This memo tracks a search through 13 crystals of space group I-42m that contain tellurium for an elastic constant C11 of 61.1 GPa, within 1.0 GPa. Each candidate is run separately with PBEsol in VASP 6.6.1.

The formation energy for each candidate is already known from earlier calculations:

```
candidate	formation energy (eV/atom)
In4GeSb2Te	-0.085
Na2CdSnTe4	-0.495
Mg2AlAgTe4	-0.553
AlCd2CuTe4	-0.324
CdAg2SiTe4	-0.117
AlAgHg2Te4	-0.218
CdAg2SnTe4	-0.156
Tl2HgSiTe4	-0.176
Mg2AlAuTe4	-0.515
Mg2AlCuTe4	-0.534
InAgHg2Te4	-0.184
ZnCu2GeTe4	-0.141
NbCu3Te4	-0.013
```

The choice is guided by earlier results for crystals of space group I-42m that contain tellurium, where a higher formation energy usually came with a higher elastic constant C11.

First up is Na2CdSnTe4, with an elastic constant C11 of 28.3 GPa. Since the value is too low, we try NbCu3Te4, which has a higher formation energy of -0.013 eV/atom. Result: 71.1 GPa. The straight line through the two most recent results hits the target at about -0.126 eV/atom in formation energy. Nearest remaining is CdAg2SiTe4, at -0.117 eV/atom, giving 61.5 GPa. This is the crystal we were looking for, so the search stops after three runs.